For ZrI4 (C2/c), we search for the biaxial strain in the (001) plane that gives a band gap of 1.611 eV, with a tolerance of 0.006 eV. The calculations use PBE+D3(BJ) in VASP 6.6.1. The settings we are able to run are -2.25, -1.5, -0.75 and 0 %, and no others.

We start at -2.25 % and get 1.502 eV. The first run, at the outermost setting, gave a value that is too low. With that, the search can only move in one direction. Next comes -1.5 %, with a result of 1.540 eV. Drawing a straight line through the last two results, the target lies near -0.10 %. The nearest available setting, 0 %, gives 1.612 eV. This is within the tolerance of the target, so the search stops here.